The share of Se replaced by Te is sought at which GeSe (single layer) has a band gap of 0.98 eV within 0.01 eV. Each run is a vdW-DF-cx calculation in Quantum ESPRESSO 7.5. The structures used here are those relaxed with PBE. The choice of setting is restricted to 0, 25, 50, 75 and 100 %.

A first run at 75 % yields 0.92 eV. This is too low, and one run does not show which way to go, so a second run follows at 100 %. It gives 0.87 eV. A linear estimate from the last two runs puts the target near 45 %. The closest setting available is 50 %, which gives 0.99 eV. The result is within the tolerance, so the search stops here, after three runs.